The aim of this numerical experiment is to find, among 15 crystals that contain gallium, one whose elastic constant C44 is 96.6 GPa within 4.0 GPa. The elastic constant C44 is calculated with SevenNet-l3i5 in SevenNet 0.13.0, one candidate at a time.

The starting point is the mean nearest-neighbour distance of the candidates, taken from earlier calculations and given in the following table.

```
candidate	mean nearest-neighbour distance (Å)
Ga2CO (P-6m2)	2.0452
AlGa2In2As5 (R3m)	2.5310
VGaC2 (P3m1)	1.9565
GaN (zinc blende)	1.9695
GaN (wurtzite)	1.9659
Al3GaSe6 (R-3)	2.5630
MnGaInO4 (R3m)	2.0376
AlGa3In2As6 (P3m1)	2.5224
YGa2InO6 (R3)	2.0256
GaIn5N6 (R3)	2.0915
YSc2GaN4 (I4/mmm)	2.1838
Al2GaB3N6 (P3m1)	1.6730
Al4GaSb3P2 (R3m)	2.5167
GaTlCu2S4 (I-4)	2.3538
LaGa2BiO6 (P4/mmm)	2.1111
```

Among crystals that contain gallium, a larger mean nearest-neighbour distance has in earlier results mostly gone together with a lower elastic constant C44. The search uses this to decide which candidate to try.

The calculation for AlGa2In2As5, the first candidate, yields 24.3 GPa.

Since the result lies below the target, we turn to a crystal with a smaller mean nearest-neighbour distance, namely YGa2InO6 at 2.0256 Å. It gives 60.3 GPa.

This is too low, so the next candidate should have a smaller mean nearest-neighbour distance. We choose Al2GaB3N6, whose mean nearest-neighbour distance is 1.6730 Å, and obtain 94.2 GPa.

The crystal therefore matches the target within the tolerance and is the one the search was looking for.